# Strain along [11-20] under uniaxial stress at which ZrHfNbN3 (P-3m1) attains the wanted density

The strain along [11-20] under uniaxial stress at which the density of ZrHfNbN3 (P-3m1) reaches 9.666 g/cm³ within 0.007 g/cm³ is sought. It is determined by PBE calculations with VASP. Calculations can be carried out only at -2, -1, 0, +1 and +2 %.

A first run is made at 0 %, giving 9.732 g/cm³. It is known that stretching a crystal usually lowers its density. With the current value too high, +2 % was therefore chosen next, and 9.665 g/cm³ was obtained. This is within the tolerance, and the search ends. From interpolation between the runs, about +1.97 % would give exactly 9.666 g/cm³.